Finding the biaxial strain in the (001) plane that gives Cs2NaYBr6 (Fm-3m) a chosen volume per atom

We look for the biaxial strain in the (001) plane at which the volume per atom of Cs2NaYBr6 (Fm-3m) reaches 34.911 Å³, within 0.070 Å³, using PBEsol in VASP. The available settings are -0.8, 0, +0.8 and +1.6 %, and runs are limited to these.

First, at 0 %: 35.322 Å³. The value so far is too high. Since stretching a crystal usually gives it more volume, the next run uses -0.8 %, which gives 34.883 Å³. The target of 34.911 Å³ is thus met within the tolerance after two runs.